**Finding the biaxial strain in the (0001) plane that gives ScGe2SbTe5 (P3m1) a chosen strain normal to the plane**

At which biaxial strain in the (0001) plane does the strain normal to the plane of ScGe2SbTe5 (P3m1) reach 1.78 %, within 0.20 %? Calculations with rev-vdW-DF2 in VASP answer this. Calculations are available only at the following settings: -3, -1.5, +1.5 and +3 %.

At -3 %, the first calculation gives 2.40 %. The value so far is too high. Since a crystal that is stretched in a plane usually gets thinner across it, the next setting should lie on the side this indicates, so we try -1.5 %. It gives 1.21 %. No available setting meets the target. The neighbouring settings -3 % and -1.5 % give results on either side of 1.78 %, yet both fall outside the tolerance. The nearest is -1.5 %, with 1.21 %, and linear interpolation between the two places the target at about -2.2 %.